# Finding the share of P replaced by C that gives Al5GaAs2P4 (Cm) the wanted lattice parameter b

The question here is at which share of P replaced by C the lattice parameter b of Al5GaAs2P4 (Cm) reaches 3.87 Å, within 0.01 Å. We answer it with r2SCAN calculations in VASP. Runs can only be done at the following settings: 0, 8.33, 12.5 and 25 %.

Our first run is at 0 %, with a result of 3.91 Å. With the first run at one end of the range and its value too high, the remaining choices all lie on one side. Running 12.5 % gives 3.81 Å. A linear estimate from the last two runs gives about 5.0 %. The nearest setting we can use is 8.33 %, and it gives 3.85 Å. No setting hits the target here. 0 % and 8.33 % sit next to each other and their results bracket 3.87 Å, yet both miss the tolerance. The nearest one is 8.33 %, at 3.85 Å, and interpolating linearly between them puts the target at roughly 5.6 %.